Adjusting the biaxial strain in its plane to obtain the required mean nearest-neighbour distance in TiSe2 (single layer)

The aim is to find the biaxial strain in its plane at which the mean nearest-neighbour distance of TiSe2 (single layer) reaches 2.572 Å, to within 0.001 Å. This is answered with PW91 calculations in GPAW. The available runs are restricted to -1.2, 0, +1.2 and +2.4 %.

At 0 %, the starting point, the result is 2.563 Å. It is known that stretching a crystal usually moves its atoms apart. With the present value too low, the search therefore moves to +2.4 %, which returns 2.581 Å. A straight line through the last two runs reaches the target at about +1.2 %. The nearest available setting is +1.2 %, which gives 2.572 Å. The result is within tolerance, which concludes the search.